## Screening films with (111) faces for a wanted electron affinity

The task is to pick, from 10 films with (111) faces, a crystal whose electron affinity is 4.26 eV, within 0.09 eV. The electron affinity is computed with PBE in CP2K, one candidate after another. All structures used here come from an earlier relaxation with PBEsol. The band gap values below come from earlier calculations, one for each candidate.

```json
[
  {"candidate": "Si4Br(111)", "crystal structure": "–", "film": "13 Å, H-capped, Br at the surface", "band gap (eV)": 0.9},
  {"candidate": "Si4H(111)", "crystal structure": "–", "film": "13 Å, H-capped, H at the surface", "band gap (eV)": 1.1},
  {"candidate": "Si(111)", "crystal structure": "diamond", "film": "9.4 Å, H-capped", "band gap (eV)": 1.2},
  {"candidate": "LaB6(111)", "crystal structure": "Pm-3m", "film": "4.8 Å", "band gap (eV)": 0.2},
  {"candidate": "Mg2Si(111)", "crystal structure": "antifluorite", "film": "7.3 Å", "band gap (eV)": 1.0},
  {"candidate": "Cu2O(111)", "crystal structure": "Pn-3m", "film": "12.2 Å", "band gap (eV)": 0.5},
  {"candidate": "Mg2OsH6(111)", "crystal structure": "Fm-3m", "film": "15.3 Å", "band gap (eV)": 3.3},
  {"candidate": "Cs2ZrI6(111)", "crystal structure": "Fm-3m", "film": "20.0 Å", "band gap (eV)": 1.7},
  {"candidate": "Si4F(111)", "crystal structure": "–", "film": "13 Å, H-capped, F at the surface", "band gap (eV)": 0.9},
  {"candidate": "Si4Cl(111)", "crystal structure": "–", "film": "13 Å, H-capped, Cl at the surface", "band gap (eV)": 1.0}
]
```

Among films with (111) faces, the earlier results show a trend: a larger band gap mostly comes with a smaller electron affinity. This tells us where to look.

I started with Si4H(111), whose electron affinity comes out as 3.67 eV. That falls short, so the next candidate is Cu2O(111), with a smaller band gap of 0.5 eV. Its result is 4.30 eV. This crystal matches the target within tolerance, which ends the search.